The aim is to find the pressure that brings the lattice parameter a of TiTaRu2 (Heusler) to 6.2408 Å within 0.0050 Å, using revPBE calculations performed in SIESTA 5.4.2. The available runs are restricted to the settings 0, 3, 6 and 12 GPa.

The search starts at 0 GPa, where the result is 6.2921 Å. The last value was too high. Because pressure usually shortens the lattice parameters, the search continued at 6 GPa, where the value is 6.2403 Å. With this result the target of 6.2408 Å is met within the tolerance, and the search ends.